Which biaxial strain in the (100) plane gives HfSnO4 (Pmma) an effective hole mass of 3.618 mₑ, to within 0.030 mₑ? This is determined by calculations with r2SCAN in VASP 6.6.1. Calculations are limited to -4.5, -3, -1.5 and 0 %.

Run 1, at 0 %: 3.940 mₑ.

Because the first run sat at the edge of the range and its value was too high, the search can only move in one direction. -3 % is next and yields 3.636 mₑ.

That meets the target of 3.618 mₑ. Search complete.